Which of 11 crystals that contain indium reaches a density of 5.26 g/cm³, within 0.06 g/cm³? We answer by computing candidates in turn with PBE+D3(BJ) in ABINIT.

For guidance, the known mean atomic mass of each candidate appears below.

| candidate | structure | mean atomic mass (u) |
|---|---|---|
| In2AsP | P-4m2 | 84 |
| In2SeS | P-6m2 | 85 |
| InSe | rock salt | 97 |
| In2SbP | P-4m2 | 96 |
| In2SeS | P-3m1 | 85 |
| GaInO2 | P-6m2 | 54 |
| InTe | C2/m | 121 |
| GaInSe2 | P-6m2 | 86 |
| InSe | P6_3/mmc | 97 |
| In2S3 | R-3m | 65 |
| In3SbAs2 | P3m1 | 103 |

Among crystals that contain indium, those with a higher mean atomic mass mostly have a higher density, according to earlier results. The search uses this trend.

We start with In2SeS (P-3m1), which gives 5.07 g/cm³. The result is too low. We therefore pick a crystal with a higher mean atomic mass: GaInSe2, at 86 u. It gives 5.28 g/cm³. The target, 5.26 g/cm³, is thus met by this crystal. In total the search took two runs.